Find the pressure for which the width of the top valence band of KCl (rock salt) is 0.31 eV, to within 0.01 eV. The width of the top valence band comes from PBE calculations in the unnamed plane-wave code. The available settings are -2, -1, 0, 0.3, 0.7, 1.5, 3, 5, 7.5 and 10 GPa. There are no runs at any other setting.

Starting point: 0 GPa, which gives 0.45 eV. 0.7 GPa next, since the result is too high and a single run shows no direction. It gives 0.47 eV.

Draw a straight line through the last two points: it hits the target near -4.90 GPa. We take -2 GPa, the closest setting, and get 0.31 eV. That is close enough to 0.31 eV, within the tolerance, so the search ends after three runs.